**Pressure as a means to set the lattice parameter a of Ba2Bi2O5 (P2_1/c)**

The question is at which pressure the lattice parameter a of Ba2Bi2O5 (P2_1/c) reaches 7.1748 Å, within 0.0100 Å. Calculations with PBEsol in VASP answer it. Values can be obtained at 0, 1.5, 3 and 4.5 GPa, but not in between.

The search starts at 4.5 GPa. This gives 7.1044 Å. So far the value is too low. It is known that pressure usually shortens the lattice parameters. The search therefore moves to 1.5 GPa, which gives 7.2684 Å. A straight line through the last two points crosses the target at about 3.2 GPa. The run at 3 GPa, the nearest setting, gives 7.1817 Å. With 7.1817 Å at 3 GPa, the target of 7.1748 Å is reached.